### Candidates for a given density from crystals of three elements

Among 10 crystals of three elements, which one has a density of 5.3 g/cm³? The tolerance is 0.2 g/cm³. Candidates are calculated one after another with TPSS in VASP. The known mean atomic mass of each candidate is given in the following table.

```
candidate                 mean atomic mass (u)
HfCo2Si2 (I4/mmm)                         70.5
MnGaCo2 (Heusler)                         60.6
Y2GaN3 (Cm)                               48.3
YAlO3 (cubic perovskite)                  32.8
MgZn2Se3 (P3m1)                           65.3
MgAgSn (half-Heusler)                     83.6
K2PtH6 (Fm-3m)                            31.0
LiYO2 (I4_1/amd)                          32.0
Al3NiPt (P3m1)                            66.9
CaFe2As2 (I4/mmm)                         60.3
```

For crystals of three elements, earlier results link the mean atomic mass and the density. Where the mean atomic mass is higher, the density is mostly higher. This guides the selection. The search begins with CaFe2As2, which gives a density of 6.2 g/cm³. This is too high. A crystal with a lower mean atomic mass is next: Y2GaN3, with 48.3 u. It gives 5.2 g/cm³. This matches the target of 5.3 g/cm³ within the tolerance. It is the crystal that was sought.